This search looks for the biaxial strain in the (001) plane that brings the band gap of Cd2Bi2S4IBr (Cm) to 1.996 eV, to within 0.010 eV, using r2SCAN calculations in GPAW. Calculations can be performed at 0, +1.2, +2.4 and +3.6 % only.

Starting at 0 %, the run returns 2.081 eV. With the first run at an end of the range and its value too high, only one direction is left to explore. The workflow continues with +2.4 %: 1.967 eV. The results at 0 % and +2.4 % lie on either side of the target. A run at +1.2 %, in between, gives 2.018 eV. Between +1.2 % and +2.4 % the result passes the target of 1.996 eV, but both values stay outside the tolerance and no further setting is available. The best result is 2.018 eV, at +1.2 %. A straight line through the two results reaches the target at about +1.7 %.